### Biaxial strain in the (0001) plane that gives TiTaNb2Co8 (R3m) the wanted in-plane stress

Calculations with PBEsol in VASP 6.6.1 are used to find a suitable biaxial strain in the (0001) plane for TiTaNb2Co8 (R3m). The target is an in-plane stress of 6.83 GPa. The tolerance is 2.00 GPa. Runs are possible only at the following settings: -3, -1.5, +1.5 and +3 %.

At +3 %, the first run gives 13.25 GPa. The value so far is too high. Since more stretching needs more tensile stress, the next setting is taken from the side this points to. That setting is +1.5 %. It gives 7.14 GPa. The result is close enough to the target. The search finishes after two runs.